Which of 9 crystals with the rock-salt structure has an elastic constant C11 of 181.88 GPa, within 6.00 GPa? To answer this, the candidates are calculated one at a time with LDA in CP2K 2026.2.

For each candidate, the mean nearest-neighbour distance is already known from earlier calculations. The following table gives these values.

```
candidate  mean nearest-neighbour distance (Å)
LaAs                                     3.038
GeC                                      2.144
LaN                                      2.620
LaBi                                     3.256
SiGe                                     2.572
TiAs                                     2.540
YTe                                      3.014
LaP                                      2.976
LaSb                                     3.207
```

Earlier work on crystals with the rock-salt structure gives a rule. A larger mean nearest-neighbour distance mostly means a lower elastic constant C11. The search follows this rule.

The first candidate is SiGe. Its elastic constant C11 comes out as 192.82 GPa. This lies above the target. A crystal with a larger mean nearest-neighbour distance is tried next: LaN, at 2.620 Å. The result is 240.92 GPa. For LaN, the value moved away from the target, against the rule. The mean nearest-neighbour distance alone does not decide the result. The search continues. Since the value exceeds the target, the next candidate was chosen with a larger mean nearest-neighbour distance. This is LaP, at 2.976 Å, and the result was 193.84 GPa. A linear estimate from the last two results places the target near a mean nearest-neighbour distance of 3.066 Å. The closest remaining candidate is LaAs (3.038 Å). It gives 184.41 GPa. This crystal fits. Four runs were made in all.